We want to find the pressure at which TiCoGe (P-62m) has a volume per atom of 13.49 Å³, give or take 0.04 Å³. To find it, we run PET-OMat-S calculations in UPET. The available settings are limited to 0, 2.5, 5 and 10 GPa.

The first calculation is done at 5 GPa. It comes out at 13.38 Å³. Our current value is too low, and pressure lowers the volume per atom. The search therefore moves to 2.5 GPa, which gives 13.57 Å³. Here the search finds no suitable setting. Neighbours 2.5 GPa and 5 GPa give results on either side of 13.49 Å³, and both are outside the tolerance. The best we can do is 2.5 GPa, at 13.57 Å³. Interpolating in a straight line between the two results, the target would be reached at about 3.6 GPa.